The question here is at which biaxial strain in the (100) plane the strain normal to the plane of TiSiO4 (I4_1md) reaches -1.00 %, within 0.10 %. I answered it with rigid-ion Morse calculations in LAMMPS. Only a fixed set of settings could be run, namely -1.5, -0.75, +0.75 and +1.5 %.

The starting point was +0.75 %, where the value came out as -0.52 %. The last result was too high, and because a crystal that is stretched in a plane usually gets thinner across it, the following run used +1.5 %. It returned -1.01 %. This falls within the tolerance, and the search was complete.